Sought is the biaxial strain in the (0001) plane at which Se (P3_121) has a band gap of 0.42 eV, within 0.02 eV. Calculations with PBE+D3(BJ) in GPAW are used. Calculations can be carried out only at -2.4, -1.2, 0, +1.2 and +2.4 %.

The first run, at -2.4 %, gives 0.19 eV. The opening run at the outermost setting gave too low a value. The search was accordingly continued on the only side left, with -1.2 %, for which 0.32 eV was obtained.

Linear estimation from the last two runs gives about -0.3 %. The run is made at 0 %, the closest available, with the result 0.42 eV. With this, 0.42 eV is matched within the tolerance after three runs, and the search is closed.